For MgS (rock salt), we look for the shear strain between [110] and [001] that brings the band gap to 2.570 eV, within 0.010 eV. Each run uses PBEsol in Quantum ESPRESSO. The runs are limited to 0, +1.5, +3 and +4.5 %, and nothing in between.

We start at 0 % and get 2.729 eV. Starting at an end of the range, we get a value that is too high. That leaves one direction to search in. +1.5 % comes next and gives 2.655 eV. A straight line through our last two results says about +3.2 %. We pick +3 %, the setting nearest to it, and get 2.571 eV. That is within the tolerance, so we stop here after three runs.

This table collects the runs described above, in the order we did them.

| strain (%) | band gap (eV) |
|---|---|
| 0 | 2.729 |
| 1.5 | 2.655 |
| 3 | 2.571 |